**Picking one of the crystals of space group Cmmm by its volume per atom**

The task was to find a crystal with a volume per atom of 28.655 Å³, within 0.300 Å³, among 10 crystals of space group Cmmm. Calculations used MACE-MPA-0 in MACE, one crystal after another. The mean atomic mass did not need calculating. It was known for all candidates, as follows.

| candidate | mean atomic mass (u) |
|---|---|
| La2YTaO7 | 59.97 |
| InCo2Ni | 72.84 |
| MgNiF4 | 26.50 |
| La2LuAl3O9 | 45.18 |
| Ba2SrHfTi2O9 | 52.03 |
| CaAl8CdCo2 | 40.52 |
| NbBiSe4 | 102.96 |
| Hf2TiN | 104.71 |
| Co3PdSi8 | 42.32 |
| V3WO8 | 38.72 |

Among crystals of space group Cmmm, a higher mean atomic mass had mostly gone with a larger volume per atom in earlier results. We used this to choose.

First came CaAl8CdCo2. Its volume per atom was 18.154 Å³. This was too low. We picked NbBiSe4, with a higher mean atomic mass of 102.96 u. The result was 28.669 Å³. This crystal met the target of 28.655 Å³. The search ended.